Our target is an electron affinity of 4.40 eV, within 0.06 eV, among 17 films that contain indium. The electron affinity is calculated one crystal at a time with r2SCAN in GPAW. From earlier calculations we already know the band gap of each candidate:

| candidate | crystal structure | film | band gap (eV) |
|---|---|---|---|
| CuInS2(110) | I-42d | 9.7 Å | 0.888 |
| InTlTe2(101) | I4/mcm | 10.9 Å | 1.106 |
| GaInSb2(11-20) | R3m | 6.7 Å | 0.321 |
| In2SbAs(11-20) | R3m | 6.7 Å | 0.552 |
| KInS2(11-20) | R-3m | 7.8 Å | 2.945 |
| NaInSe2(11-20) | R-3m | 9.9 Å | 1.448 |
| AlIn2SbP2(010) | Imm2 | 8.6 Å | 0.855 |
| InAs(10-10) | wurtzite | 3.7 Å | 1.706 |
| In4AsP3(010) | Cm | 10.5 Å | 1.500 |
| In5Sb3P2(100) | Imm2 | 8.9 Å | 1.283 |
| LuInO3(10-11) | R-3 | 9.2 Å | 2.185 |
| InP(11-20) | wurtzite | 8.3 Å | 1.850 |
| In2O3(100) | C2/m | 17.4 Å | 1.276 |
| AlInP2(100) | P-4m2 | 14.0 Å | 1.289 |
| AlIn2Sb3(100) | I-4m2 | 9.2 Å | 1.033 |
| AlGaInAs3(10-10) | P6_3mc | 3.5 Å | 1.909 |
| InBiTe2(11-20) | R-3m | 4.5 Å | 0.741 |

We can use a trend from earlier results. For films that contain indium, the electron affinity is mostly smaller where the band gap is larger.

First up is AlGaInAs3(10-10), with an electron affinity of 3.44 eV.

The value is too low. Going to a smaller band gap, the next candidate is CuInS2(110) at 0.888 eV, giving 4.32 eV.

Going by a straight line through the last two points, a band gap of about 0.795 eV should hit the target. The nearest candidate left is InBiTe2(11-20) (0.741 eV), giving 3.84 eV.

Contrary to the tendency, the result for InBiTe2(11-20) moves away from the target. Other factors besides the band gap matter, and we go on. Since the result is below the target, we pick GaInSb2(11-20), with a smaller band gap of 0.321 eV. Result: 4.52 eV.

By a linear estimate, the target should sit at a band gap near 0.395 eV. So we try In2SbAs(11-20), whose band gap of 0.552 eV is closest, and obtain 4.41 eV.

This is the crystal we were looking for, found after five runs.